We want a volume per atom of 21.757 Å³ for ZrHf (WC type), within 0.040 Å³. The setting to change is the biaxial strain in the (0001) plane. All runs are PBEsol calculations in VASP. We can only run the calculation at -1, 0, +1 and +2 %. No other settings are available.

The first setting is 0 %. It gives 22.011 Å³. So far the result is too high. Because stretching a crystal usually gives it more volume, the next setting is -1 %. It gives 21.741 Å³. It is within the tolerance. So two runs were enough to reach the target. By interpolation, the setting for exactly 21.757 Å³ is about -0.94 %.